Tuning the volume per atom of SrMg2N2 (P-3m1) by strain along [11-20] under uniaxial stress

Using PET-MAD-S 1.6 in UPET, we search for the strain along [11-20] under uniaxial stress that gives SrMg2N2 (P-3m1) a volume per atom of 14.48 Å³, within 0.01 Å³. The settings available for the runs were -1.6, -0.8, 0, +0.8 and +1.6 %, and no others.

At 0 %, the first calculation gives 14.42 Å³.
The value so far is too low. Since stretching a crystal usually gives it more volume, the next setting should lie on the side that corrects this, so we try +0.8 %, which gives 14.48 Å³.
With this result inside the tolerance, we can stop the search.